Finding the pressure that gives Cu6Pt (R-3m) a chosen lattice parameter c

The aim is to find the pressure that brings the lattice parameter c of Cu6Pt (R-3m) to 43.31 Å within 0.04 Å. We calculate this with PBEsol in VASP. We compute this quantity only at 0, 2.5, 5 and 10 GPa.

We start at 2.5 GPa and obtain 43.11 Å.
Because pressure usually shortens the lattice parameters and the present value is too low, we choose 0 GPa as the next setting. It gives 43.33 Å.
With this value inside the tolerance around the target of 43.31 Å, the search concludes.
Interpolating between the runs places a value of exactly 43.31 Å at about 0.23 GPa.